Solving for uniaxial strain along x: the pressure of CdCu2GeSe4 (I-42m)

We look for the uniaxial strain along x that brings the pressure of CdCu2GeSe4 (I-42m) to −1.1 GPa within 0.1 GPa, using PBEsol in the unnamed code. The set of possible settings consists of +0.75, +1.5, +2.25 and +3 % and nothing in between.

The first run, at +2.25 %, gives −1.4 GPa. We know that stretching a crystal lowers the pressure in it. With the current value too low, this points to +1.5 %, which yields −1.0 GPa. We accept this result, since it falls within the tolerance around the target −1.1 GPa. The search ends after two runs.